The mean nearest-neighbour distance of ScInSi2O7 (C2) depends on the pressure, and PBEsol runs in CP2K 2026.2 are used to find where it reaches 1.7081 Å, within 0.0020 Å. The set of permitted settings is limited to 0, 3, 6 and 12 GPa.

Starting at 12 GPa, the run returns 1.7008 Å. The result is too low, and because pressure usually brings the atoms closer together, the search moves to 6 GPa. This run gives 1.7123 Å. Between 6 GPa and 12 GPa the result passes the target of 1.7081 Å, but both values stay outside the tolerance and no further setting is available. The best result is 1.7123 Å, at 6 GPa. A straight line through the two results reaches the target at about 8.2 GPa.